Which of these 10 crystals that contain aluminium has a formation energy of −0.2615 eV/atom, within 0.0200 eV/atom? We find out by calculating one candidate after another with r2SCAN in VASP 6.6.1. Earlier calculations give the mean nearest-neighbour distance for each candidate, as follows.

```
candidate         mean nearest-neighbour distance (Å)
Al2TeS (P4/mmm)                                 2.776
SrNbAl2O6 (R32)                                 1.951
Al3GaP4 (Pmm2)                                  2.328
AlPtMo6 (Pm-3)                                  2.525
Al4Te3S (Pm-3m)                                 2.852
Al3Pt (R-3m)                                    2.639
Al3In5Sb5P3 (Pm)                                2.576
YAl3Ni (Pnma)                                   2.523
AlGa4Sb2As3 (Cm)                                2.498
Al5InSb5As (Pm)                                 2.616
```

For crystals that contain aluminium, earlier results point one way: a larger mean nearest-neighbour distance mostly comes with a higher formation energy. The choice of candidate follows this. The first crystal calculated is Al4Te3S. Result: −0.2243 eV/atom. The result is above the target, so we move to a smaller mean nearest-neighbour distance. Al3Pt has 2.639 Å and gives −0.4325 eV/atom. The last two results, on a straight line, point to a mean nearest-neighbour distance of about 2.814 Å. Al2TeS is closest with 2.776 Å and gives −0.2685 eV/atom. Al2TeS: −0.2685 eV/atom, on target. In total, three runs.